Searching crystals that contain sulfur for a target Young's modulus

Which of 12 crystals that contain sulfur has a Young's modulus of 33 GPa, within 1 GPa? Each candidate is calculated in turn. The calculations use r2SCAN+D4 in the unnamed plane-wave code.

Earlier calculations give the mean nearest-neighbour distance of each candidate. The table lists them.

| candidate | mean nearest-neighbour distance (Å) |
|---|---|
| Ag3SI (R3) | 2.625 |
| Ga3InSe2S2 (P3m1) | 2.441 |
| Ga2SeS (P-6m2) | 2.391 |
| CdS (zinc blende) | 2.536 |
| MgS2 (R-3m) | 2.250 |
| CsS2O6 (R-3m) | 1.820 |
| MgHg3S4 (P3m1) | 2.515 |
| In2SeS (P-6m2) | 2.584 |
| Na3SI (Pm-3m) | 2.849 |
| CuInS2 (P6_3/mmc) | 2.240 |
| MgZnCd2S4 (Pm) | 2.411 |
| In2SeS (P-3m1) | 2.585 |

Earlier results cover crystals that contain sulfur. In them, a lower Young's modulus usually accompanies a larger mean nearest-neighbour distance. That trend guides which candidate comes next. First candidate: CsS2O6. The calculation gives 233 GPa. This lies above the target. The search moves to a larger mean nearest-neighbour distance. The candidate is Na3SI (2.849 Å), and it gives 33 GPa. The match is found. The search ends here, after two runs.